Among 13 crystals that contain tin, we look for one with a band gap of 2.78 eV, within 0.10 eV. The band gap is calculated with PBEsol using the unnamed plane-wave code, for one candidate after another.

Earlier calculations already give the volume per atom of each candidate, as listed in the table below.

| candidate | structure | volume per atom (Å³) |
|---|---|---|
| ZrSnO3 | R3m | 14.5 |
| NiAu2Sn3 | R-3c | 20.5 |
| Ge5Sn2Pb3 | R3m | 30.4 |
| ZrSnPb2O6 | P4/mmm | 13.9 |
| Ba2SnPbO6 | I4/m | 14.8 |
| Hf3SnO8 | Pmm2 | 11.1 |
| Mg4Si3SnN8 | P3m1 | 11.6 |
| TiSn3O8 | Immm | 11.7 |
| ZnIn2SnO6 | P-6m2 | 12.7 |
| CdSnSe2 | P4/mmm | 24.2 |
| NbSn2BiO6 | Amm2 | 16.4 |
| NiAuSnSb | P3m1 | 19.5 |
| Si3Ge5Sn2 | C2 | 23.8 |

Since earlier results for crystals that contain tin show that a larger volume per atom mostly goes with a smaller band gap, we can use the volume per atom to guide the choice. We begin with Ge5Sn2Pb3. Its band gap comes out as 0.00 eV. As the value falls short of the target, a crystal with a smaller volume per atom is chosen next. This is NbSn2BiO6, at 16.4 Å³, and the result is 2.19 eV. A straight line through the last two results puts the target at a volume per atom of about 12.6 Å³. Of the remaining candidates, ZnIn2SnO6 comes nearest, with 12.7 Å³, and gives 0.00 eV. The result for ZnIn2SnO6 moved away from the target, against the rule of thumb. So the volume per atom is not all that counts. The search continues. As the value falls short of the target, a crystal with a smaller volume per atom is chosen next. This is Hf3SnO8, at 11.1 Å³, and the result is 2.76 eV. Since the result lies within the tolerance of the target, this is the crystal we were searching for.